One at a time, 8 sheets that contain zirconium are calculated with PBE in GPAW until one gives an ionisation energy of 5.45 eV within 0.03 eV. The structures used here come from relaxations with PBE+D3(BJ).

Earlier calculations give the band gap of each candidate, as listed below.

| candidate | form | band gap (eV) |
|---|---|---|
| ZrS2 | parallel, S over Zr | 0.798 |
| ZrSe2 | 2 layers | 0.344 |
| ZrHf3Se4S4 | single layer | 0.586 |
| ZrHf2S6 | single layer | 1.157 |
| ZrHfSe2S2 | 2 layers | 0.543 |
| ZrHf3Se8 | 2 layers | 0.347 |
| ZrHfS4 | single layer | 1.096 |
| ZrSeS | single layer | 0.502 |

Within sheets that contain zirconium, previous results link a larger band gap mostly to a higher ionisation energy. The next candidate is chosen with this in mind. Starting with ZrHf2S6 yields 6.36 eV. Since the value is too high, ZrHf3Se8 is tried next, having a smaller band gap of 0.347 eV. It yields 5.45 eV. Matching the target of 5.45 eV, this crystal is the one sought, found after two runs.